Which biaxial strain in the (0001) plane gives Y3AlO6 (R3) a strain normal to the plane of -1.68 %, within 0.20 %? To find out, we ran PBEsol calculations in VASP at several settings. The calculations are restricted to the following settings: -1.6, -0.8, +0.8 and +1.6 %.

Starting at -1.6 %, we obtain 1.76 %.

With the value too high, the choice of the next setting follows from the fact that a crystal that is stretched in a plane usually gets thinner across it. Accordingly, +0.8 % is tried next, and it yields -0.84 %.

Based on a linear estimate through the last two runs, the target should lie at about +1.58 %. At +1.6 %, the nearest available setting, the result is -1.66 %.

This is within the tolerance, and the search ends with three runs in total.